## The mean nearest-neighbour distance of Si3Ge4Sn3 (R3m) as a function of biaxial strain in the (11-20) plane, with a search for a target value

The question is which biaxial strain in the (11-20) plane brings the mean nearest-neighbour distance of Si3Ge4Sn3 (R3m) to 2.4891 Å within 0.0010 Å. I calculate this with GFN1-xTB in tblite. My calculations cover 0, +1, +2 and +3 % and nothing else.

Starting at +1 %, I get 2.4962 Å. The last result was too high. Since stretching a crystal usually moves its atoms apart, the target lies toward 0 %, and that run gave 2.4892 Å. It meets the target of 2.4891 Å within the tolerance, so I made no further runs.